**Search over pressure for a target volume per atom in AgAu4Pd (P-6m2)**

At which pressure does the volume per atom of AgAu4Pd (P-6m2) come to 17.1 Å³, within 0.1 Å³? Calculations with PET-MAD-S 1.6 in UPET 0.3.1 give the answer. Calculations are available only at the following settings: 0, 3, 6, 9 and 12 GPa.

At 0 GPa, the first run gives 17.6 Å³. Given that the value is too high and that pressure lowers the volume per atom, the appropriate next setting is 6 GPa. It yields 16.8 Å³. A linear estimate from the last two runs puts the target near 3.7 GPa. We use the closest available setting, 3 GPa, and get 17.1 Å³. Since this is within the tolerance, the search is complete.

Here are all the runs from this section, in the order they were made.

| pressure (GPa) | volume per atom (Å³) |
|---|---|
| 0 | 17.6 |
| 6 | 16.8 |
| 3 | 17.1 |